Search for a target bulk modulus among crystals that contain scandium

Using LDA in VASP 6.6.1, the bulk modulus of 12 crystals that contain scandium is calculated one candidate at a time until one lies within 7 GPa of 114 GPa. The table below lists the mean nearest-neighbour distance of each candidate from earlier calculations.

```
candidate    structure  mean nearest-neighbour distance (Å)
Sc2VN3           P-3m1                                2.126
YSc2AlN4        P4/mmm                                2.080
YSc2AlN4          Pmmm                                2.157
LaScO3           P-6m2                                2.190
CsSc3Au2Te6       C2/m                                2.855
ScIn3O6             R3                                2.086
Sc2SeO2         I4/mmm                                2.251
ScInN2            C2/m                                2.229
Sc3AlC           Pm-3m                                2.399
BaScO2F         P4/mmm                                2.217
Sc5GaN6          P-62m                                2.055
Cs2NaScF6        Fm-3m                                2.242
```

For crystals that contain scandium, earlier results indicate that the bulk modulus is mostly lower where the mean nearest-neighbour distance is larger. The choice of candidates follows this.

A first calculation for CsSc3Au2Te6 gives 40 GPa.

The value is too low, so we turn to Sc2SeO2, whose mean nearest-neighbour distance is smaller at 2.251 Å. Its result is 114 GPa.

With a result inside the tolerance, this is the crystal sought, found after two runs.